Out of 10 films with (110) faces, the goal is one with an electron affinity of 3.78 eV, within 0.10 eV. Candidates are calculated one after another with PBEsol in Quantum ESPRESSO. For each candidate, the band gap is known from earlier work. The table lists them.

```
candidate,crystal structure,film,band gap (eV)
Cs2Ga2Br3Cl3(110),Fmm2,11.3 Å,0.84
LaH3(110),Fm-3m,5.8 Å,0.89
Li4PC2N3(110),Amm2,8.0 Å,3.03
CsBr(110),CsCl type,15.0 Å,3.99
Sc3InN4(110),P4/mmm,9.0 Å,1.02
CsBrF(110),I4/mmm,6.1 Å,2.68
YAl2N3(110),Cmc2_1,10.0 Å,2.06
Cd3Te2Se(110),–,"14 Å, Se at the surface",0.98
Na4H3F(110),P4/mmm,4.7 Å,3.24
AlP(110),zinc blende,15.5 Å,1.11
```

Earlier results for films with (110) faces show that those with a larger band gap mostly have a smaller electron affinity. That is a useful guide when choosing the next candidate. The calculation for Na4H3F(110), the first candidate, gives 0.97 eV. Too low. A smaller band gap should help, so LaH3(110) is next, with a band gap of 0.89 eV, and it gives 1.65 eV. That is too low, so the next candidate should have a smaller band gap: Cs2Ga2Br3Cl3(110), with 0.84 eV. It gives 4.68 eV. Here is where things stand after three runs: no match. The rule we searched by, together with what the runs gave, puts the band gap of the wanted crystal somewhere from 0.84 eV to 0.89 eV. None of the remaining untried candidates sits in that range. Of everything computed, Cs2Ga2Br3Cl3(110) came nearest, with 4.68 eV.